**The biaxial strain in the (010) plane at which SnS (Pnma) attains a prescribed density**

This section seeks the biaxial strain in the (010) plane for which SnS (Pnma) attains a density of 5.028 g/cm³, allowing a deviation of 0.010 g/cm³. The density is calculated with MACE-MPA-0 using MACE 0.3.16. Runs were possible at -3.6, -2.4, -1.2 and 0 % only, and the discussion below is confined to these settings.

At 0 %, the initial calculation yields a value of 4.787 g/cm³. At -1.2 %, the calculation gives 4.870 g/cm³. This setting was selected because the preceding value was too low and because stretching a crystal usually lowers its density.

The straight line defined by the last two results crosses the target at roughly -3.5 %. The run at -3.6 %, the nearest setting, gives 5.022 g/cm³. This lies within the tolerance, and the search therefore ends after three runs.

The entries below correspond to the runs just described and are given in the order of execution.

```
strain (%)  density (g/cm³)
0                     4.787
-1.2                  4.870
-3.6                  5.022
```